Looking among crystals that contain arsenic for one with a given longitudinal speed of sound

Out of 16 crystals that contain arsenic, which one has a longitudinal speed of sound of 4.62 km/s within 0.08 km/s? Candidates are calculated one at a time with PBEsol in VASP 6.6.1 to answer this.

The mean atomic mass is already known for every candidate and is listed below.

```
candidate       structure  mean atomic mass (u)
B3Sb2As              Imm2                 58.48
Mg3SbAs              C2/m                 53.92
AlInAsP              Pmm2                 61.92
RbPb2AsBr2          P-6m2                122.43
Ga3In2As4P            R3m                 76.95
Mg2AsP7                P1                 34.04
Al6SbAs4P              Cm                 51.19
GaAlAs2              R-3m                 61.64
AlAs            NiAs type                 50.95
In5As2P3            I-4m2                 81.69
ZrRhAs       half-Heusler                 89.69
BaMg2SbAs            C2/m                 76.52
Ga3In2As4P          I-4m2                 76.95
Ga3InSbAs3             Cm                 83.81
Ga2In2SbAs3           R3m                 89.45
GaB2As3              P3m1                 52.68
```

Earlier results for crystals that contain arsenic show that those with a higher mean atomic mass mostly have a lower longitudinal speed of sound, which helps guide the choice of the next candidate.

For the first candidate, Al6SbAs4P, the calculated longitudinal speed of sound is 5.76 km/s. That is too high, so the next candidate should have a mean atomic mass that is higher: Ga3In2As4P (R3m), with 76.95 u. It gives 4.61 km/s. Since this meets the target value 4.62 km/s, the search is finished.